## Finding the biaxial strain in the (0001) plane that gives FeNiPt (P3m1) the wanted Fermi velocity

We looked for the biaxial strain in the (0001) plane at which the Fermi velocity of FeNiPt (P3m1) comes to 3.793 ×10⁵ m/s, give or take 0.020 ×10⁵ m/s. All runs were done with PBEsol in Quantum ESPRESSO. Runs exist for 0, +1, +2 and +3 % and for no other settings.

We start at 0 %, which gives 4.113 ×10⁵ m/s. An extreme setting was tried first. The value there is too high. Only one direction is left open. Setting +2 % is run next. It yields 3.795 ×10⁵ m/s. It is within the tolerance, so the search is done after two runs.